At what strain along [001] under uniaxial stress does the minimum direct gap of BaLiF3 (cubic perovskite) reach 9.654 eV, to within 0.010 eV? Calculations with G0W0@PBE in ABINIT 10.8.3 answer the question. Each structure had first been relaxed with PBEsol, a separate method from that used for the calculations themselves. Any answer has to come from a short list, since runs are available at 0, +1, +2 and +3 % and nowhere in between.

A first calculation at 0 % comes out at 9.881 eV. The search began at an extreme setting, and the result came out too high. That leaves settings on one side only. Trying +2 % next gives 9.729 eV.

A straight line through the last two runs reaches the target at about +3.0 %. The nearest available setting is +3 %, which gives 9.659 eV. Close enough to the target of 9.654 eV, that result ends the search.